This section searches for the biaxial strain in the (0001) plane that brings the band gap of In2S3 (P-3m1) to 0.472 eV, to within 0.008 eV, using PBEsol calculations in ABINIT. Structural relaxation had been done earlier, with PBE+D3(BJ). Runs are possible at -2, -1, 0, +1 and +2 %, and not at any setting in between.

A first run is made at +2 %. It gives 0.319 eV. A result below the target from the first run, made at an extreme setting, leaves only one side of the range to explore. The search therefore moves to +1 %, where the value is 0.372 eV. A straight line through the last two runs reaches the target at about -0.9 %. The nearest available setting is -1 %, which gives 0.446 eV. Drawing a straight line through the two latest points puts the target at roughly -1.7 %. At -2 %, the nearest available setting, the result is 0.474 eV. The result lies within the tolerance, and the search stops here.